### A formation energy to order: choosing from crystals that contain silicon

My aim was a crystal with a formation energy of -2.958 eV/atom, within 0.070 eV/atom, chosen from 8 crystals that contain silicon. I calculated each candidate's formation energy in turn with PBEsol in VASP.

Here is the volume per atom of each candidate, as found in earlier calculations.

| candidate | structure | volume per atom (Å³) |
|---|---|---|
| ZrSi | rock salt | 19.08 |
| SiGe2SnO8 | C2 | 15.29 |
| TiSiO4 | Cmmm | 9.12 |
| TiCo2PtSi4 | Pm | 13.45 |
| Si3Sn2C | I-4m2 | 20.08 |
| TiVSi4 | F222 | 13.10 |
| SrTiSi2Sn2 | Amm2 | 22.24 |
| TiWSi4 | P4/nmm | 13.62 |

To pick the next candidate, I leaned on a pattern seen in earlier results for crystals that contain silicon: where the volume per atom is larger, the formation energy is mostly higher as well. First up is Si3Sn2C, with a formation energy of 0.547 eV/atom. The result is above the target, so I picked TiSiO4, whose volume per atom is smaller at 9.12 Å³. It gives -2.933 eV/atom. With this, the search is over: this crystal is the one I was after.